Crystals that contain germanium: selection by effective electron mass

Which of 11 crystals that contain germanium has an effective electron mass of 1.22 mₑ, within 0.02 mₑ? Candidates are calculated one by one with rev-vdW-DF2 in Quantum ESPRESSO.

Earlier calculations supply band gap for all candidates, listed below.

| candidate | structure | band gap (eV) |
|---|---|---|
| Ge2Bi2Te5 | P-3m1 | 0.564 |
| Ge3SnI8 | P3m1 | 1.590 |
| Ge4SeS3 | Imm2 | 0.441 |
| GeF2 | P2_12_12_1 | 4.118 |
| Ge2BrN | Pmn2_1 | 0.915 |
| Ge2SeS | Cc | 0.905 |
| Ge2SeS | P2_1/c | 0.869 |
| Ge3Te2Se | P3m1 | 0.604 |
| GeBiSbTe4 | P2_1/m | 0.371 |
| CdGe2I6 | P-3m1 | 1.845 |
| Ge3SnI8 | P-6m2 | 1.167 |

Earlier results for crystals that contain germanium show that a larger band gap mostly comes with a larger effective electron mass. This guides the choice of candidate. The first crystal calculated is Ge4SeS3, with an effective electron mass of 0.26 mₑ. The result is below target, so GeF2, with a larger band gap of 4.118 eV, is next. It gives 1.22 mₑ. GeF2 gives 1.22 mₑ. Target met after two runs.